Using PET-OMAD-S+D3(BJ) in UPET, we look for the biaxial strain in the (0001) plane that brings the mean nearest-neighbour distance of BaZrB2O6 (R-3) to 1.569 Å, allowing a tolerance of 0.001 Å. It should be kept in mind that the calculations were restricted to -3, -2, -1 and 0 %.

We begin at 0 %, where the calculation yields 1.581 Å. The current value is too high, and the physics offers a clear guide here: stretching a crystal usually moves its atoms apart. Following this, the search turns to -2 %, where the value is 1.572 Å. The last two runs, joined by a straight line, point to roughly -2.7 %. At -3 %, the closest setting available, the value is 1.569 Å. That result is close enough to the target, so no further runs are needed. In total the search took three runs.